This search covers 16 crystals that contain vanadium and looks for a formation energy of 0.256 eV/atom within 0.060 eV/atom, using MACE-MPA-0 as implemented in MACE for one candidate after another.

The table below lists the mean nearest-neighbour distance of each candidate, taken from earlier calculations.

| candidate | structure | mean nearest-neighbour distance (Å) |
|---|---|---|
| Ta4V | Fmmm | 2.7410 |
| TiNbV2Si8 | Pmm2 | 2.4776 |
| ZrHfV2S8 | P1 | 2.4415 |
| V13Ni3 | P4/mmm | 2.5546 |
| Zr3VN4 | Cmmm | 2.2326 |
| VMnAs2 | P-3m1 | 2.5008 |
| V4C | Pm-3m | 2.1521 |
| V5Ni4Pt4Ge3 | Pm | 2.5017 |
| Nb2VCN2 | Immm | 2.1327 |
| Zr3Ti4VSi8 | Pmm2 | 2.6017 |
| VMnAlB2 | C2/m | 2.0291 |
| ScZrTaV | Pmm2 | 2.8724 |
| Hf2Ti2VN5 | I4/mmm | 2.0799 |
| VFe5Ge2Sn2 | Cm | 2.5027 |
| VCr3 | Fm-3m | 2.5048 |
| VMnC2 | P-6m2 | 2.0361 |

Among crystals that contain vanadium, a larger mean nearest-neighbour distance mostly goes with a higher formation energy, according to earlier results. This tells us where to look first.

For VCr3, the first candidate, the formation energy is -0.050 eV/atom. That is too low, so next we take a crystal with a larger mean nearest-neighbour distance: Ta4V, whose mean nearest-neighbour distance is 2.7410 Å. It gives 0.035 eV/atom. The result is below the target. We move to a larger mean nearest-neighbour distance and pick ScZrTaV (2.8724 Å), which gives 0.278 eV/atom. The result lies within the tolerance, so this crystal is the one we wanted.